**Matching a target band gap in CdS (wurtzite) by varying the share of Cd replaced by Mg**

For CdS (wurtzite), a band gap of 2.7 eV is wanted, within 0.1 eV. The share of Cd replaced by Mg that gives it is found from PBEsol+D3 calculations in SIESTA. Available settings: 0, 16.7, 66.7, 83.3 and 100 %. No other settings can be run.

At 100 %, a first value of 3.4 eV is obtained.

Too high a value was returned by the first run. That run had been made at an extreme setting. For this reason the remaining candidates all lie on one side, and 66.7 % is taken next. The result is 2.7 eV.

This is within the tolerance, and the search ends.